This search finds the strain along [1-100] under uniaxial stress that gives AlGaIn2Se3S (P3m1) a minimum direct gap of 0.535 eV, within 0.010 eV. Each run is a PBE+D3(BJ) calculation in VASP 6.6.1. Calculations are available only at -1.6, -0.8, 0, +0.8 and +1.6 %.

Run one, at +0.8 %: 0.584 eV. The value lies above the target. With one point the direction is unknown, so a second run follows at -0.8 %, giving 0.691 eV.

A straight line through the last two runs reaches the target at about +1.53 %. The nearest available setting, +1.6 %, gives 0.529 eV. This matches the target within the tolerance. The search ends here, after three runs.